Take InP (zinc blende). Which share of In replaced by Al gives it a bulk modulus of 80.88 GPa, to within 1.00 GPa? We'll find out by running PBEsol in VASP. We can't pick any setting we like. We can run at 0, 25, 50, 75 and 100 %, and only there.

At 0 %, the result is 65.96 GPa. That's our starting point.

The first run used the extreme setting. Its value came out too low. That leaves one direction. We try 50 % and get 76.76 GPa.

Put a straight line through those two points. The target sits at roughly 69 %. We run 75 %, the nearest setting, and get 81.58 GPa.

That is inside the tolerance. We end the search after three runs.